### Finding the share of Pt replaced by Ni that gives TiPtGe (half-Heusler) a target Young's modulus

For TiPtGe (half-Heusler), the share of Pt replaced by Ni is sought at which the Young's modulus comes to 207 GPa (within 3 GPa). Calculations with PBEsol in VASP were used for this. Runs can only be performed at the following settings: 0, 25, 50, 75 and 100 %.

The first run, at 25 %, gives 184 GPa. The value is below the target. Since a single run does not show which way to go, a second one was made at 50 %, giving 196 GPa.

A straight line through the last two runs reaches the target at about 73 %. The nearest available setting is 75 %, which gives 208 GPa. This falls within the tolerance, so the search is complete after three runs.